**Which of the crystals of space group Pm has the wanted density**

Among 13 crystals of space group Pm, we look for a density of 8.495 g/cm³, within 0.300 g/cm³. Calculations with PBEsol in VASP 6.6.1 test the candidates one after another. Known beforehand is the mean atomic mass of each candidate:

```
candidate,mean atomic mass (u)
Ba3SrBr2N2,85.93
V2CoPtSi4,58.53
YAl4Ga3N8,32.38
ZrTiW2Si4,77.39
Hf3TiAlSi3,86.82
SiSn5N8,52.41
NiPdPt2Si2Ge2,94.59
Co2Ir2Si3Ge,82.40
Sc2AlGa4InAs8,69.37
CoPtSi2,77.55
Li4MgZnSiGeO8,21.63
Zr2HfSiO8,43.08
MgZn3S4,43.59
```

A rule from earlier results applies to crystals of space group Pm. Those with a higher mean atomic mass mostly have a higher density. So the mean atomic mass guides the choice.

We start with Li4MgZnSiGeO8. The result is 3.433 g/cm³. Below target, so the search turns to a higher mean atomic mass. Sc2AlGa4InAs8 has 69.37 u and gives 4.649 g/cm³. Too low. We move to a higher mean atomic mass and pick NiPdPt2Si2Ge2 (94.59 u). The result is 10.646 g/cm³. A straight line through the last two results puts the target at a mean atomic mass of about 85.54 u. Of those left, Ba3SrBr2N2 comes nearest, at 85.93 u. It gives 5.262 g/cm³. Linear estimate: mean atomic mass near 91.13 u. Of the remaining crystals, Hf3TiAlSi3 is closest (86.82 u). The calculation gives 8.639 g/cm³. That is close enough to 8.495 g/cm³. The search ends after five runs.